We seek, among 8 crystals of three elements, one with a minimum direct gap of 1.280 eV (tolerance 0.200 eV). Candidates are calculated one by one with G0W0@PBE in VASP. Structural relaxation had been carried out beforehand with PBEsol. Known values of mean atomic mass for the candidates:

\begin{tabular}{lrr}
\hline
candidate & structure & mean atomic mass (u) \\
\hline
Al5InP6 & Pmm2 & 36.3 \\
TiGeO4 & P6\_3 & 30.7 \\
BaLiSb & P6\_3/mmc & 88.7 \\
AlGa2N3 & P6\_3mc & 34.7 \\
K2HF & P4/mmm & 24.6 \\
Sc2GaN3 & P3m1 & 33.6 \\
SiGe3O8 & Immm & 31.2 \\
SrTiO3 & P4/mbm & 36.7 \\
\hline
\end{tabular}

Earlier results suggest that, for crystals of three elements, a higher mean atomic mass usually comes with a smaller minimum direct gap, so we choose accordingly.

1. First, AlGa2N3: 3.850 eV.
2. Too high, so Al5InP6 is tried next, with its higher mean atomic mass of 36.3 u. Result: 2.057 eV.
3. Above target, so the next candidate has a higher mean atomic mass. This is SrTiO3, at 36.7 u, giving 3.387 eV.
4. SrTiO3 does not follow the rule of thumb: its result lies further from the target. Other factors besides the mean atomic mass matter, and we continue. Since the value exceeds the target, we choose a higher mean atomic mass: BaLiSb (88.7 u), which gives 1.340 eV.

That is close enough to the target, so this crystal is the answer.